We want the strain along [010] under uniaxial stress at which the minimum direct gap of Si6GeSn (Pm) comes to 0.539 eV, give or take 0.003 eV, and we are finding it with rSCAN in VASP. For the geometry, we relied on structures relaxed earlier with PBEsol. We can carry out the calculations at -0.75, 0, +0.75 and +1.5 %, and at no other settings.

At 0 %, the starting point, the result is 0.494 eV. Since the value is too low and one run can't show the direction, we checked -0.75 % as well, which gives 0.415 eV.

A linear estimate from the last two runs points to about +0.43 %. The nearest available setting is +0.75 %, and it gives 0.539 eV. We are now within the tolerance of the target, so no further runs are needed. In total the search took three runs.